## The minimum optical phonon frequency of crystals of space group P3m1 and the search for a wanted value

Which of 13 crystals of space group P3m1 has a minimum optical phonon frequency of 66.7 cm⁻¹, within 6.0 cm⁻¹? To answer this, r2SCAN calculations are run in the unnamed plane-wave code on one candidate after another.

Earlier calculations give the volume per atom for each candidate, as shown in the following table.

```
candidate    volume per atom (Å³)
AlGa3In2Sb6                 31.08
HfTaC                       14.90
Mg2Cd2TeSe3                 29.28
GaBPN                       11.79
Cd3HgSe4                    29.04
GaAlAs2                     22.83
InBPN                       13.88
In3AsPN                     23.00
Ga2In4As3P3                 25.20
MgZn2Te3                    30.25
HfCuN2                      11.72
AlBPN                       11.47
ZnCuO2                      11.52
```

For crystals of space group P3m1, it is known from earlier results that the volume per atom and the minimum optical phonon frequency mostly move in opposite directions: those with a larger volume per atom tend to have a lower minimum optical phonon frequency. This served as a guide in choosing.

The first candidate is AlGa3In2Sb6, and its minimum optical phonon frequency comes out as 26.6 cm⁻¹. This is too low, so a crystal with a smaller volume per atom is tried next: Ga2In4As3P3, whose volume per atom is 25.20 Å³. It gives 32.7 cm⁻¹. With the result too low, GaAlAs2 is chosen next for its smaller volume per atom of 22.83 Å³. It gives 68.7 cm⁻¹. This crystal therefore meets the target of 66.7 cm⁻¹, and no further candidates need to be examined.